Which of 11 crystals of space group P3m1 has a mean nearest-neighbour distance of 2.642 Å, give or take 0.030 Å? To answer this, we calculate the mean nearest-neighbour distance of one candidate after another, using GFN1-xTB in tblite 0.8.0. The following table shows the known mean atomic mass of all candidates.

```json
[
  {"candidate": "Si3Ge2C5", "mean atomic mass (u)": 29},
  {"candidate": "SiGe2Sn3", "mean atomic mass (u)": 88},
  {"candidate": "B3P2N", "mean atomic mass (u)": 18},
  {"candidate": "Al4In2AsP5", "mean atomic mass (u)": 47},
  {"candidate": "AlGaAsP3", "mean atomic mass (u)": 44},
  {"candidate": "Si9Ge2PbC12", "mean atomic mass (u)": 31},
  {"candidate": "In4AsP3", "mean atomic mass (u)": 78},
  {"candidate": "SiGeSn", "mean atomic mass (u)": 73},
  {"candidate": "GaAlAs2", "mean atomic mass (u)": 62},
  {"candidate": "Al3Ga3As4P2", "mean atomic mass (u)": 54},
  {"candidate": "Si5GeSnC5", "mean atomic mass (u)": 33}
]
```

Earlier results for crystals of space group P3m1 show that those with a higher mean atomic mass mostly have a larger mean nearest-neighbour distance, and we use this to guide the choice of candidates.

Our first choice is B3P2N. Its mean nearest-neighbour distance is 1.790 Å. Too low. A crystal with a higher mean atomic mass should bring us closer, so we try In4AsP3 with 78 u, which gives 2.588 Å. A straight line through the last two results puts the target at a mean atomic mass of about 82 u. Of the candidates left, SiGe2Sn3 is closest, at 88 u. It gives 2.624 Å. This crystal is therefore the one we were looking for, and the search ends here.